## Te (P3_121): adjusting strain along [0001] under uniaxial stress to reach a target band gap

At which strain along [0001] under uniaxial stress does the band gap of Te (P3_121) reach 0.958 eV, within 0.010 eV? We answer this with HSE06 calculations in the unnamed code. The settings available for the runs are -1, -0.5, 0, +0.5 and +1 %, and no others.

We start at 0 % and get 1.014 eV. Too high so far. To learn which way to move, we add a run at −1 %, which gives 1.112 eV. A straight line through the last two runs reaches the target at about +0.57 %. The nearest available setting is +0.5 %, which gives 0.955 eV. The result matches the target within the tolerance, so we stop here.